Target volume per atom for ReMoTe2S2 (Imm2): search over biaxial strain in the (001) plane

For ReMoTe2S2 (Imm2), we look for the biaxial strain in the (001) plane at which the volume per atom equals 21.33 Å³ to within 0.02 Å³. Each run uses PBEsol in VASP 6.6.1. We can run the calculation at -1, 0, +1 and +2 %, but not at any other setting.

At -1 %, the first result is 21.12 Å³.

The value so far is too low. Since stretching a crystal usually gives it more volume, the next run moves to +1 %. It gives 21.48 Å³.

From the last two runs, a linear estimate gives +0.2 %. At 0 %, the closest available setting, the result is 21.33 Å³.

The result is close enough to 21.33 Å³, and no further runs are needed.